A target density among crystals of space group P3m1

There are 11 crystals of space group P3m1 to choose from. We want one whose density is 3.7 g/cm³, within 0.2 g/cm³, and we calculate one candidate at a time with MACE-MPA-0 in MACE.

We start from what is known. The following table lists the mean atomic mass of each candidate.

```
candidate  mean atomic mass (u)
HfTiSnN3                     65
Al3P2N                       26
AlInBN3                      32
CaGaSnH                      57
Al6AsP2N3                    28
Si4Ge3Sn                     56
NbVN                         53
Ge2Pb5C3                    122
SiGeC                        38
Sn2C                         83
Re7W3                       185
```

In earlier results for crystals of space group P3m1, crystals with a higher mean atomic mass mostly show a higher density. The choice of candidate follows this trend.

First in line is NbVN. The calculated density is 7.2 g/cm³. That is too high, so next we pick a crystal with a lower mean atomic mass: Al6AsP2N3, at 28 u. It gives 3.0 g/cm³. A linear estimate from the last two results points to a mean atomic mass of about 32 u. Among the remaining crystals, AlInBN3 is closest at 32 u, and it yields 5.1 g/cm³. In all, three runs were made, and none produced the crystal we were after. The rule that steered the search, read together with these results, places the wanted mean atomic mass between 28 u and 32 u. No untried candidate has a value there. The closest was Al6AsP2N3, at 3.0 g/cm³.